**ZnCdO2 (Cm): biaxial strain in the (010) plane required for a given mean nearest-neighbour distance**

Question: at which biaxial strain in the (010) plane does the mean nearest-neighbour distance of ZnCdO2 (Cm) reach 2.0459 Å, within 0.0010 Å? Answered by calculations with PBE in GPAW. Runs can be made only at -2, -1, 0, +1 and +2 %.

First result, at 0 %, is 2.0510 Å. It is known that stretching a crystal usually moves its atoms apart. With the value too high, the search moves to -2 %, which gives 2.0407 Å. A straight line through the last two runs reaches the target at about -1.0 %. The nearest available setting is -1 %, which gives 2.0456 Å. This is close enough to the target, and the search ends here after three runs.

The runs, in order of execution:

```
strain (%)  mean nearest-neighbour distance (Å)
0                                        2.0510
-2                                       2.0407
-1                                       2.0456
```